## The effective hole mass across crystals of space group Imm2: finding a match

Our goal is a crystal with an effective hole mass of 1.337 mₑ, within 0.030 mₑ, among 11 crystals of space group Imm2. With PBE in Quantum ESPRESSO, we calculate one candidate at a time until we find one.

Before starting, we gather the minimum direct gap of each candidate from earlier calculations in the following table.

```
candidate    minimum direct gap (eV)
TaNbN2                           0.7
Si3Ge3N8                         2.1
AlIn4P5                          0.8
Al3Ga2As3P2                      1.4
MgZn4Te4Se                       1.2
Al6InAs6P                        1.3
Cu3I2Br                          0.8
SiGeC14                          1.6
Al3Ga2Sb4As                      0.5
Ga2InAsP2                        0.5
MgHfAl2O6                        4.0
```

For crystals of space group Imm2, earlier results suggest that a larger minimum direct gap mostly goes with a larger effective hole mass. This trend helps us decide which candidate to try next.

The calculation for Al3Ga2Sb4As, our first candidate, yields 0.090 mₑ. The result lies below the target. Following the rule of thumb, we pick a crystal whose minimum direct gap is larger, namely MgHfAl2O6 (4.0 eV), and obtain 1.321 mₑ. This matches the target of 1.337 mₑ, so the search stops after two runs.